This part asks at which share of Ni replaced by Cu the Debye temperature of Co3Ni5 (P2/m) comes to 435.3 K, with a tolerance of 3.0 K. To answer this, calculations were run with EAM in LAMMPS. No settings other than 0, 20, 60, 80 and 100 % can be used in the calculations.

At 80 %, the first calculation gives 398.1 K. The value is below the target. Since a single run does not show the direction, a second run at 20 % is needed, and it gives 433.7 K. The result is within the tolerance, so the search is complete after two runs.